The question is at which strain along [010] under uniaxial stress the density of NiPdSn2 (Pmc2_1) reaches 9.422 g/cm³, within 0.010 g/cm³. It is answered by calculations with PBEsol in VASP. At settings other than -3, -1.5, 0, +1.5 and +3 %, no runs could be done.

The calculation at 0 % serves as a starting point and gives 9.445 g/cm³. The current result is too high, and stretching a crystal usually lowers its density. This fixes the side on which the next setting is chosen. At +1.5 % the calculation gives 9.396 g/cm³. Between the adjacent settings 0 % and +1.5 % the result passes the target of 9.422 g/cm³ without either value lying within the tolerance. The nearest result is that of 0 %, 9.445 g/cm³. Interpolating linearly, the target would be reached at about +0.7 %.